This search covers 8 crystals of four elements. The goal is a degree of spin polarisation near the Fermi level of 27 % within 2 %, and candidates are calculated one after another using rSCAN in GPAW. Before these calculations, all structures had been relaxed with PBEsol.

Each candidate's mean atomic mass is known beforehand and appears in the table below.

```
candidate,structure,mean atomic mass (u)
Fe2BiAsO6,R3,49.2
CoCuAgSn,F-43m,87.3
Li2TiNiS4,P2/m,31.1
CoNiPtRu,Pmmm,103.4
SrLa2FeO6,R-3,51.7
FeCoNiPt,Pmmm,92.1
TiWCN,P3m1,64.4
Fe2BiSbO6,R3,53.8
```

In earlier results for crystals of four elements, candidates with a higher mean atomic mass mostly showed a lower degree of spin polarisation near the Fermi level. That trend guides the selection here. Starting with CoNiPtRu, we obtain 19 %. That is below the target, so the next candidate should have a lower mean atomic mass: CoCuAgSn, whose mean atomic mass is 87.3 u. It gives 17 %. The rule of thumb failed for CoCuAgSn, whose result moved away from the target. Mean atomic mass is only part of the picture, and the search goes on. To bring the value up toward the target, we try a lower mean atomic mass. TiWCN, at 64.4 u, gives 28 %. This is close enough to the target, and the search among the candidates ends here after three runs.